Selecting from films with (10-10) faces that contain aluminium by their densities of states near the Fermi level

Which of 10 films with (10-10) faces that contain aluminium has a density of states near the Fermi level of 0.54 states/eV per atom, within 0.01 states/eV per atom? To answer this, PBE calculations are run in the unnamed plane-wave code on one candidate after another.

For each candidate, the mean nearest-neighbour distance is already known from earlier calculations. These values are listed below.

| candidate | crystal structure | film | mean nearest-neighbour distance (Å) |
|---|---|---|---|
| TiTaAlC(10-10) | P-3m1 | 10.7 Å | 2.29 |
| Al5W(10-10) | P6_322 | 12.8 Å | 2.69 |
| TiNbAl2Ru4(10-10) | R-3m | 3.8 Å | 2.47 |
| HfAl2(10-10) | P6_3/mmc | 13.6 Å | 2.74 |
| AlNi(10-10) | R-3m | 7.1 Å | 2.38 |
| MgAlAu2(10-10) | P6_3/mmc | 11.5 Å | 2.66 |
| NbAl5(10-10) | P6_322 | 8.7 Å | 2.73 |
| HfNbAlC(10-10) | P-3m1 | 11.1 Å | 2.35 |
| AlW2N(10-10) | P6_3/mmc | 7.4 Å | 2.25 |
| MgAl(10-10) | R-3m | 8.8 Å | 2.87 |

The choice was guided by a trend seen in earlier results for films with (10-10) faces that contain aluminium, namely that a larger mean nearest-neighbour distance mostly comes with a lower density of states near the Fermi level.

The first calculation is made for TiTaAlC(10-10) and gives 0.60 states/eV per atom.

With the result too high, AlNi(10-10) is chosen next for its larger mean nearest-neighbour distance of 2.38 Å. It gives 0.55 states/eV per atom.

This crystal is therefore the one that was sought, found after two runs.